The target is a strain normal to the plane of 0.4 % for CoNiSi2 (Pmc2_1). A deviation of up to 0.1 % is acceptable. We change the biaxial strain in the (001) plane and calculate with PET-OMat-S in UPET. Only the following settings can be chosen for a run: -1, -0.5, +0.5 and +1 %.

Let us start with -1 %. The result is 0.9 %. The current value is too high. Here the physics helps, since a crystal that is stretched in a plane usually gets thinner across it. The next setting is therefore +0.5 %. It gives -0.4 %. From the last two runs, a linear estimate gives about -0.42 %. The nearest available setting is -0.5 %. It yields 0.4 %. We have hit the target within the tolerance. The search is over.